At which pressure does the mean nearest-neighbour distance of SrSnO3 (cubic perovskite) reach 2.191 Å, to within 0.002 Å? We answer this with r2SCAN calculations in VASP. The set of possible settings is limited to 0, 2.5, 5 and 10 GPa.

The search begins with a run at 0 GPa, which gives 2.200 Å. The current result is too high. We know that pressure usually brings the atoms closer together, so we move to 2.5 GPa, and the value there is 2.190 Å. This meets the target of 2.191 Å within the tolerance, so no further runs are needed. In total the search took two runs.